**Matching a required minimum direct gap within crystals that contain tin**

Among 10 crystals that contain tin, one with a minimum direct gap of 3.07 eV, within 0.07 eV, is sought. Calculations use revPBE in SIESTA, one candidate per run. Mean nearest-neighbour distance for each candidate, from earlier calculations:

| candidate | mean nearest-neighbour distance (Å) |
|---|---|
| CdSnSeS (Pmm2) | 2.7182 |
| Cu2ZnSnS4 (I-4) | 2.3816 |
| SnPbTeS (R3m) | 3.0534 |
| SnSiO4 (Cmmm) | 1.8695 |
| Hf2SnPbO6 (P4/mmm) | 2.2566 |
| SnPbO3 (cubic perovskite) | 2.2659 |
| SnCO4 (I-4) | 1.5177 |
| TiSnPb2O6 (P4/mmm) | 2.1702 |
| SnSiO4 (F-43m) | 1.6896 |
| HfSnO4 (P-4m2) | 2.0746 |

Within crystals that contain tin, earlier results link a larger mean nearest-neighbour distance to a smaller minimum direct gap in most cases. The selection relies on this.

First run: Hf2SnPbO6, giving 2.11 eV. The result is below the target, so the next candidate has a smaller mean nearest-neighbour distance: SnSiO4 (F-43m), at 1.6896 Å. It gives 2.25 eV. The last value is too low. Moving to a smaller mean nearest-neighbour distance, the next candidate is SnCO4, with 1.5177 Å. It gives 3.07 eV. Result accepted: SnCO4, with 3.07 eV. This meets the target of 3.07 eV after three runs.